Reaching a wanted volume per atom in MgZnO2 (P3m1) by adjusting the biaxial strain in the (0001) plane

The question for MgZnO2 (P3m1) is this: at which biaxial strain in the (0001) plane does its volume per atom come to 12.182 Å³, within 0.020 Å³? Calculations with PET-OMat-S in UPET will tell us. We should keep in mind that runs are possible only at -2, -1, 0, +1 and +2 %.

At 0 %, the first calculation gives a value of 12.309 Å³. To correct a value that is too high, we use the fact that stretching a crystal usually gives it more volume. It points to -2 % as the next setting, for which we find 12.049 Å³.

Fitting a straight line to the last two points, we expect the target at about -1.0 %, so the next run is at -1 %, the nearest available setting. It yields 12.176 Å³. The result therefore lies close enough to the target of 12.182 Å³, and we stop after three runs.